To identify which of 13 crystals that contain germanium has a formation energy of -0.42 eV/atom, within 0.09 eV/atom, candidates are calculated singly with PBEsol in Quantum ESPRESSO. The mean atomic mass of each candidate is already known and is listed below.

| candidate | structure | mean atomic mass (u) |
|---|---|---|
| BaIn2SiGe | I4mm | 93.5 |
| NiRuSiGe | Pm | 65.1 |
| Si6Ge5Sn | P31m | 54.2 |
| Zn2GeSnO6 | C2/m | 41.8 |
| Si6GeSnO16 | C2 | 25.7 |
| Ru2SiGe | Pmc2_1 | 75.7 |
| CdAg2GeSe4 | P1 | 89.6 |
| SrAlGeH | P3m1 | 47.1 |
| ZrSi2Ge3N8 | C2 | 34.1 |
| BaGeO3 | P2_12_12_1 | 51.6 |
| PdIrGe | P4/nmm | 123.8 |
| HfSi2GePb2N8 | Cm | 59.6 |
| RuGe | P2_13 | 86.8 |

The choice of candidates follows a trend seen in earlier results for crystals that contain germanium, where a higher mean atomic mass mostly goes with a higher formation energy.

The first candidate is PdIrGe, with a calculated formation energy of -0.26 eV/atom. The result is too high. The next candidate, BaIn2SiGe, has a lower mean atomic mass (93.5 u) and gives -0.28 eV/atom. This is above the target, so the next candidate has a lower mean atomic mass: CdAg2GeSe4, with a mean atomic mass of 89.6 u. It gives -0.25 eV/atom. Contrary to expectation, CdAg2GeSe4 gave a result further from the target, so the mean atomic mass is not the sole determinant. The search proceeds. With the result too high, the search turns to a lower mean atomic mass. RuGe, with 86.8 u, gives -0.32 eV/atom. With the result too high, the search turns to a lower mean atomic mass. Ru2SiGe, with 75.7 u, gives -0.41 eV/atom. This lies inside the tolerance, which identifies this crystal as the one sought.